Among 12 crystals of space group I4/mmm, one with a mean nearest-neighbour distance of 2.1735 Å is sought. The tolerance is 0.0200 Å. Candidates are calculated one after another with PBEsol in VASP 6.6.1. The following table gives the mean atomic mass of each candidate, known beforehand.

| candidate | mean atomic mass (u) |
|---|---|
| Al2NiPt5 | 136.01 |
| Zr4GeO10 | 39.83 |
| LiNi8 | 52.94 |
| CoNi3 | 58.75 |
| Co2Ag | 75.25 |
| Hg4Pd5 | 148.27 |
| Ga2TeS2 | 66.23 |
| CaCo2Ge2 | 60.64 |
| Hf2Nb3N5 | 70.57 |
| Na2MgF4 | 20.90 |
| BaNi2Ge2 | 80.00 |
| Co5Ni4 | 58.83 |

Within crystals of space group I4/mmm, the mean nearest-neighbour distance is mostly larger where the mean atomic mass is higher. This rule from earlier results directs the search.

The search starts with Hg4Pd5. The result is 2.7601 Å. The value is above the target. The next candidate should have a lower mean atomic mass. CoNi3 has 58.75 u, and it gives 2.4407 Å. The target is lower than this. A lower mean atomic mass is needed. Zr4GeO10, with 39.83 u, yields 2.1683 Å. The tolerance is met. The search ends after three runs.